**Finding the share of Hf replaced by Ti that gives Hf (fcc) a chosen maximum zone-centre vibration frequency**

At what share of Hf replaced by Ti does the maximum zone-centre vibration frequency of Hf (fcc) come to 130 cm⁻¹, give or take 5 cm⁻¹? This search answers the question with PBEsol calculations run in VASP 6.6.1. Runs are available at 0, 25, 50, 75 and 100 % and at no other settings.

A first calculation at 100 % returns 235 cm⁻¹. With the first run at a limit of the range and its value too high, the remaining choices all lie on one side. The run at 50 % yields 196 cm⁻¹.

The last step went the right way but not far enough, so the next run is at 25 %, further on. It gives 156 cm⁻¹. A straight line through the last two runs reaches the target at about 9 %. The nearest available setting is 0 %, which gives 129 cm⁻¹. This is within the tolerance, so the search is complete.